Calculations with SevenNet-0, performed in SevenNet 0.13.0, are used to find the thickness of a film with (100) faces at which Nb2CN (Imm2) has a surface energy of 2.009 J/m², allowing a deviation of 0.005 J/m². Calculations are available only at the settings 4.5, 6, 7.4 and 8.9 Å.

At 7.4 Å, the first calculation yields 1.979 J/m². This is too low. A single run does not show which way the setting should move, so a second run is made at 8.9 Å. It gives 1.917 J/m².

The last step went in the wrong direction, so the next run is made on the other side, at 6 Å. It gives 1.984 J/m². A further step in the same direction is needed, as the target was not yet reached. At 4.5 Å, the result is 2.009 J/m². This is close enough to the target of 2.009 J/m², and the search stops.